**Target minimum direct gap in crystals of two elements**

Goal: a minimum direct gap of 1.83 eV, within 0.20 eV, among 11 crystals of two elements. Method rSCAN, program VASP 6.6.1, one crystal per run.

From earlier calculations, formation energy is already available for each candidate:

| candidate | structure | formation energy (eV/atom) |
|---|---|---|
| MgSe | NiAs type | −1.45 |
| BaS | rock salt | −2.41 |
| SnSe2 | Fd-3m | −0.41 |
| GaN | wurtzite | −0.69 |
| MgO | rock salt | −3.06 |
| SiGe | wurtzite | 0.04 |
| SiO2 | rutile | −2.94 |
| ZnSe | zinc blende | −0.84 |
| Al2O3 | R-3c | −3.40 |
| SiGe | R-3m | 0.02 |
| CdS2 | Pa-3 | −0.49 |

Previous results for crystals of two elements: higher formation energy, mostly smaller minimum direct gap. Used to order the candidates.

Start with GaN: 2.36 eV.

Too high, so the search moves to a higher formation energy. SnSe2, with −0.41 eV/atom, gives 0.78 eV.

A line through the last two points gives formation energy near −0.60 eV/atom. CdS2, at −0.49 eV/atom, is nearest. Result 1.84 eV.

This crystal fits. No further candidates checked.